### Selecting from crystals that contain cadmium by shear modulus

Among 8 crystals that contain cadmium, we look for one with a shear modulus of 39.06 GPa within 0.60 GPa, calculating candidates one at a time with r2SCAN+D3(BJ)-ATM in the unnamed code. Values of mean nearest-neighbour distance for all candidates, taken from earlier calculations, are as follows.

```
candidate      structure  mean nearest-neighbour distance (Å)
CdCl2               R-3m                                 2.64
ZnCdSe2            P-4m2                                 2.50
Mg3ZnCd2Se3S3       P31m                                 2.45
Mg3Zn2CdSe3S3       P31m                                 2.41
MgZn3Cd2O6          P31m                                 1.99
Mg2Zn3CdO6          P31m                                 1.97
MgCdSeS             P3m1                                 2.52
ZnCdSe2              R3m                                 2.49
```

Earlier results for crystals that contain cadmium show that those with a larger mean nearest-neighbour distance mostly have a lower shear modulus, which guides the choice.

MgZn3Cd2O6 comes first and gives 31.20 GPa.

Being too low, the result calls for a smaller mean nearest-neighbour distance. Mg2Zn3CdO6, with 1.97 Å, gives 39.31 GPa.

This is within tolerance: Mg2Zn3CdO6 gives 39.31 GPa, found in two runs.